One at a time, candidates from 12 films that contain silicon are calculated with LDA in VASP 6.6.1 until one shows a work function of 3.7 eV, within 0.1 eV. Earlier calculations give the mean nearest-neighbour distance of each candidate, as listed below.

| candidate | crystal structure | film | mean nearest-neighbour distance (Å) |
|---|---|---|---|
| La2NiSi3(11-20) | P-6m2 | 4.0 Å | 2.454 |
| TiTaSi4(001) | – | 8 Å, Ta at the surface | 2.533 |
| Hf2Si(101) | I4/mcm | 6.0 Å | 2.658 |
| TiVCo2Si2(010) | P2_1/m | 7.2 Å | 2.280 |
| PdSi(001) | Pnma | 9.1 Å | 2.402 |
| CoNi2Si6(100) | Immm | 3.8 Å | 2.272 |
| Ni2SiGe(001) | P2_1 | 4.6 Å | 2.308 |
| Zr2Ti3Si5(010) | – | 10 Å, Zr at the surface | 2.612 |
| NiSi(001) | Pnma | 13.7 Å | 2.243 |
| PtIrSi2(100) | – | 7 Å, Ir at the surface | 2.339 |
| TiSiGe(010) | Fdd2 | 8.6 Å | 2.535 |
| NiIr2Si6(100) | Immm | 7.8 Å | 2.341 |

Previous results for films that contain silicon show mean nearest-neighbour distance and work function mostly moving in opposite directions, those with a larger mean nearest-neighbour distance having a smaller work function. This guides the selection.

The search starts with La2NiSi3(11-20), which gives 4.0 eV. Too high a result calls for a larger mean nearest-neighbour distance. The choice falls on TiTaSi4(001), whose mean nearest-neighbour distance is 2.533 Å, and it gives 4.4 eV. The value for TiTaSi4(001) departs from the target, which the rule of thumb did not predict. The mean nearest-neighbour distance is thus not all that counts, and the search proceeds. Since the value is too high, Hf2Si(101) is chosen next for its larger mean nearest-neighbour distance of 2.658 Å. It yields 3.7 eV. This crystal meets the target, and the search ends after three runs.